The question is at which biaxial strain in the (001) plane the mean nearest-neighbour distance of AlGaAsP (Pmm2) reaches 2.3692 Å, within 0.0010 Å. I answer it with LDA calculations in SIESTA 5.4.2. The available runs cover -3, -2, -1 and 0 %, with nothing in between.

The first run, at 0 %, gives 2.3864 Å.

So far the value comes out too high. I choose −2 % next because stretching a crystal usually moves its atoms apart, and it gives 2.3697 Å.

That is within the tolerance, and the search stops here.